### MgO (rock salt): finding the strain along [110] under uniaxial stress that gives the wanted minimum direct gap

The question here is which strain along [110] under uniaxial stress brings the minimum direct gap of MgO (rock salt) to 4.75 eV, within 0.02 eV. I ran PBE+D3(BJ) in Quantum ESPRESSO 7.5 to find it. The available runs cover -1.5, -0.75, 0, +0.75 and +1.5 % and nothing in between.

The first run, at 0 %, gives 4.80 eV. That is too high, and one run does not tell me which way to go, so I try +0.75 % next. It gives 4.72 eV. The search ends without a match. The target, 4.75 eV, falls between the results for the neighbouring settings 0 % and +0.75 %, and neither of them is close enough. I list +0.75 % as the nearest, with 4.72 eV. Interpolating linearly between the two, I would expect the target at about +0.47 %.